Among 9 crystals that contain gallium, we search for one with a band gap of 9.41 eV within 0.30 eV, calculating each candidate separately with PBE0@PBE in GPAW 26.7.0. All geometries come from an earlier relaxation with PBE.

The table gives the known mean atomic mass of the candidates.

| candidate | mean atomic mass (u) |
|---|---|
| YGaN2 (P3m1) | 46.7 |
| AlGa2As2P (Imm2) | 57.9 |
| GaInSnO5 (P2/m) | 47.9 |
| AlGa2As3 (P3m1) | 65.2 |
| GaHgS2Cl (P2/m) | 74.0 |
| GaP (R-3m) | 50.3 |
| BaLiGaF6 (P312) | 36.4 |
| CaLiGaF6 (P-31c) | 25.6 |
| AlGaIn2As2P2 (Pm) | 67.3 |

To guide the choice, we use a trend from earlier results for crystals that contain gallium: those with a higher mean atomic mass mostly have a smaller band gap. Starting with GaP, the calculation gives a band gap of 2.11 eV. Too low, then. Next is CaLiGaF6, whose mean atomic mass of 25.6 u is lower, and it yields 9.45 eV. Since this crystal meets the target, the search is complete after two runs.